**Tuning the volume per atom of SiGeSn2O8 (Cmmm) by biaxial strain in the (010) plane**

At what biaxial strain in the (010) plane is the volume per atom of SiGeSn2O8 (Cmmm) equal to 10.180 Å³, within 0.010 Å³? PBEsol calculations in GPAW 26.7.0 give the answer. The available settings are -1.5, -1, -0.5 and 0 %, and no others can be run.

At 0 % the result is 10.356 Å³.

So far the result is too high. Because stretching a crystal usually gives it more volume, the search moves to −0.5 %, which gives 10.266 Å³.

A straight line through the two latest runs points to about −0.98 %. The run at −1 %, closest to it, gives 10.176 Å³.

Close enough to the target. Search finished after three runs.